# Selecting the share of Te replaced by Se for a given lattice parameter a in Ge2SnTe3 (Cm)

The aim is to determine the share of Te replaced by Se at which the lattice parameter a of Ge2SnTe3 (Cm) reaches 7.0800 Å to within 0.0200 Å. The question is addressed through calculations with PBEsol in the unnamed code. Runs were possible at 0, 33.3, 50, 83.3 and 100 % only, and the discussion below is confined to these settings.

A first run is made at 0 %, yielding 7.4017 Å. An extreme setting was chosen for the first run, and the result exceeds the target. Consequently the search is confined to one side of the range. The next run, at 33.3 %, returns 7.2213 Å. From the last two runs, a linear estimate gives about 59 %. Of the available settings, 50 % lies closest, and it yields 7.1223 Å. The last step moved the value in the right direction but not far enough. The next calculation is therefore made further on, at 83.3 %, and gives 7.0673 Å. As this value is within the tolerance of the target, the search is concluded, having required four runs in total. Interpolation between the calculated points indicates that exactly 7.0800 Å would correspond to a setting of about 75.6 %.